It is to be determined at which pressure a mean nearest-neighbour distance of 1.9762 Å ± 0.0020 Å is obtained for Li4CuAsF3 (P6/mmm). WC calculations are run in SIESTA for this. Only the settings 0, 1.5, 3 and 4.5 GPa can be used for the runs.

A starting run at 0 GPa yields 2.0059 Å. It is known that pressure usually brings the atoms closer together. With the current value too high, the search was therefore moved to 1.5 GPa, which gave 1.9949 Å. Linear estimation from the last two runs points to about 4.0 GPa, so 4.5 GPa is used as the nearest setting. This yields 1.9749 Å. With 1.9749 Å at 4.5 GPa, the target is reached. The search took three runs.